Selecting a crystal by band gap from crystals of space group I-42m

This section looks among 8 crystals of space group I-42m for one whose band gap lies within 0.1 eV of 1.0 eV. Each candidate was calculated in turn with r2SCAN in VASP. The geometry of each crystal comes from a prior relaxation with PBEsol.

Below, each candidate is listed with its mean atomic mass, which is already known.

| candidate | mean atomic mass (u) |
|---|---|
| LiLaSn2O6 | 47.93 |
| ZrZnCu2Se4 | 74.95 |
| LiZr4CuSb6 | 97.16 |
| CsLaSn2O6 | 60.52 |
| RbLaSn2O6 | 55.78 |
| NaLaSn2O6 | 49.53 |
| GaIn3Se4 | 91.26 |
| KLaSn2O6 | 51.14 |

In earlier results for crystals of space group I-42m, those with a higher mean atomic mass mostly had a smaller band gap. I relied on this when choosing the next candidate.

A first calculation for NaLaSn2O6 gave 2.7 eV. This is too high, so I turned to a crystal with a higher mean atomic mass: ZrZnCu2Se4, whose mean atomic mass is 74.95 u. It gave 1.0 eV. Its value matches the target of 1.0 eV within the tolerance, so this is the crystal I was looking for.